### A search over biaxial strain in the (0001) plane for a given volume per atom in GaInAs2 (R3m)

For GaInAs2 (R3m), we look for the biaxial strain in the (0001) plane that brings the volume per atom to 27.31 Å³, allowing a tolerance of 0.07 Å³. Each run is a calculation with PET-OMat-S in UPET. We should keep in mind that runs can only be made at the following settings: 0, +0.8, +1.6 and +2.4 %.

The first calculation is done at 0 %. It gives 26.78 Å³.

The value so far is too low. Since stretching a crystal usually gives it more volume, the next setting should lie on the side this indicates, and so we take +0.8 %, which gives 27.10 Å³.

A straight line through the last two runs reaches the target at about +1.32 %. The nearest available setting is +1.6 %, and it gives 27.43 Å³.

Between the neighbouring settings +0.8 % and +1.6 % the result passes the target of 27.31 Å³, yet neither run falls within the tolerance. The best we have is +1.6 %, which gives 27.43 Å³. If we interpolate linearly, the target corresponds to about +1.31 %.